The question addressed here was at which strain along [100] under uniaxial stress the density of HfTiSi4 (Amm2) would equal 6.110 g/cm³ to within 0.004 g/cm³. It was answered with PET-OMat-S calculations in UPET 0.3.1. The grid of settings comprised -1.2, 0, +1.2 and +2.4 % only.

The initial setting was 0 %, giving 6.085 g/cm³. The run so far had given a value that was too low. The next setting, −1.2 %, was taken on the side indicated because stretching a crystal usually lowers its density. It yielded 6.112 g/cm³. This agreed with the target of 6.110 g/cm³ within the tolerance, and no more runs were needed after two runs. Interpolation between the runs placed exactly 6.110 g/cm³ at about −1.11 %.